Screening crystals of four elements by formation energy

Which of 9 crystals of four elements has a formation energy of -0.45 eV/atom, within 0.10 eV/atom? The formation energy is calculated with PBEsol in Quantum ESPRESSO, one candidate at a time. Previous calculations supply the mean nearest-neighbour distance for all candidates. They are collected in the following table.

| candidate | mean nearest-neighbour distance (Å) |
|---|---|
| Pt2Ir2Si3Ge (Pm) | 2.41 |
| Al2NiCuPt (P3m1) | 2.44 |
| GaIn3As3P (Amm2) | 2.51 |
| Zn3HgTe3Se (R3m) | 2.61 |
| ZrHf4TiN6 (C2/m) | 2.21 |
| ZrHf2GeO8 (Pmm2) | 2.00 |
| Sr2LaNbO6 (P4/mmm) | 2.24 |
| ScCuSO (R3m) | 2.12 |
| ZrHf2CN (R3m) | 2.23 |

Among crystals of four elements, a larger mean nearest-neighbour distance mostly goes with a higher formation energy, as earlier results show. The search uses this to pick candidates.

First comes ScCuSO, whose formation energy is -1.78 eV/atom.

This is too low, so the next candidate has a larger mean nearest-neighbour distance: Pt2Ir2Si3Ge, at 2.41 Å. It gives -0.71 eV/atom.

Linear estimate for the mean nearest-neighbour distance: about 2.48 Å. The nearest remaining candidate, GaIn3As3P at 2.51 Å, gives -0.21 eV/atom.

A straight line through the last two points reaches the target at a mean nearest-neighbour distance near 2.46 Å. Closest among the rest is Al2NiCuPt, with 2.44 Å, giving -0.50 eV/atom.

Its value matches the target of -0.45 eV/atom within the tolerance, so this is the crystal we were looking for.